Which strain along [1-100] under uniaxial stress puts the uniaxial stress of TaNbN2 (P321) at 4.89 GPa, within 0.60 GPa? Calculations with PBEsol in VASP settle it. Runs are only available at -1.5, -0.75, +0.75 and +1.5 %.

Starting at +1.5 %: 6.27 GPa. So far the result is too high. Because more stretching needs more tensile stress, the setting moves to +0.75 %, which gives 3.18 GPa. Neither +0.75 % nor +1.5 % gets within the tolerance of the target, although 4.89 GPa lies between their results and no setting exists between them. +1.5 % is closest with 6.27 GPa, and interpolating between the two gives about +1.17 %.